Among 8 crystals with the Heusler structure, a crystal with a maximum atomic spin moment of 4.192 μB within 0.100 μB is sought. The maximum atomic spin moment is obtained for one candidate after another from LDA calculations in CP2K.

The following table summarises the mean nearest-neighbour distance of the candidates, taken from earlier calculations.

| candidate | mean nearest-neighbour distance (Å) |
|---|---|
| MnCo2Ge | 2.4219 |
| VFe2Si | 2.3877 |
| MnGaCo2 | 2.4176 |
| MnNi2Sn | 2.5530 |
| TiCo2Sn | 2.5748 |
| MnNi2Si | 2.4081 |
| Mg2MnIn | 2.9187 |
| MnNi2Ge | 2.4455 |

Among crystals with the Heusler structure, a larger mean nearest-neighbour distance has in earlier results mostly gone with a larger maximum atomic spin moment. The choice of candidates is guided accordingly. The search begins with MnNi2Si. Its maximum atomic spin moment is calculated as 3.385 μB. The result lies below the target, so MnNi2Sn is taken next because of its larger mean nearest-neighbour distance of 2.5530 Å. It gives 3.677 μB. Since the result falls short of the target, the next candidate should have a larger mean nearest-neighbour distance. This is TiCo2Sn (2.5748 Å), which gives 0.972 μB. The calculation for TiCo2Sn runs against the rule of thumb, moving the result away from the target. Other influences besides the mean nearest-neighbour distance must be present. The search continues. With the result too low, a candidate with a larger mean nearest-neighbour distance is selected, namely Mg2MnIn at 2.9187 Å. It yields 4.123 μB. Mg2MnIn meets the target with 4.123 μB, after four runs.